This search looks among 9 crystals that contain silicon for a transverse speed of sound of 3.76 km/s within 0.09 km/s. Each candidate is calculated in turn with MACE-MPA-0 in MACE. Each candidate comes with a known mean atomic mass, listed here.

<table>
<tr><th>candidate</th><th>mean atomic mass (u)</th></tr>
<tr><td>Zn2SiGeN4 (Pc)</td><td>36</td></tr>
<tr><td>RuMoSiC (P3m1)</td><td>59</td></tr>
<tr><td>CoNiMoSi6 (Imm2)</td><td>42</td></tr>
<tr><td>W3SiGe5 (Fmm2)</td><td>105</td></tr>
<tr><td>PdPt2IrSi4 (Pm)</td><td>100</td></tr>
<tr><td>WSiSn (Cmcm)</td><td>110</td></tr>
<tr><td>Pt4SiGe3 (Pm)</td><td>128</td></tr>
<tr><td>ZnSiO3 (Imm2)</td><td>28</td></tr>
<tr><td>ZnSiSb2 (R3m)</td><td>84</td></tr>
</table>

Guiding the choice is a rule from earlier results for crystals that contain silicon: as mean atomic mass rises, transverse speed of sound mostly falls. A first calculation on Zn2SiGeN4 yields 4.36 km/s. Too high. Next is RuMoSiC, whose mean atomic mass of 59 u is higher, with a result of 3.20 km/s. Joining the last two results by a straight line gives a mean atomic mass of about 48 u. CoNiMoSi6, with 42 u, is nearest among those left and yields 3.70 km/s. Here the result is within the tolerance around the target 3.76 km/s, so this is the crystal sought.